## Finding the share of S replaced by Te that gives In2SeS (R3m) a chosen mean nearest-neighbour distance

My aim was to find the share of S replaced by Te for which the mean nearest-neighbour distance of In2SeS (R3m) comes to 2.753 Å with an accuracy of 0.008 Å. I did this with PBE+D3(BJ) in VASP 6.6.1. Only 0, 33.3, 66.7 and 100 % could be used as settings in my runs.

At 66.7 %, where I began, the value came out as 2.657 Å. The value was below the target, but with only one run I did not know in which direction to change the setting. I therefore tried 33.3 % next and got 2.628 Å. Since the value moved away from the target, I turned around and tried 100 %, which gave 2.756 Å. Because this result is within the tolerance of the target, I did not need any further runs.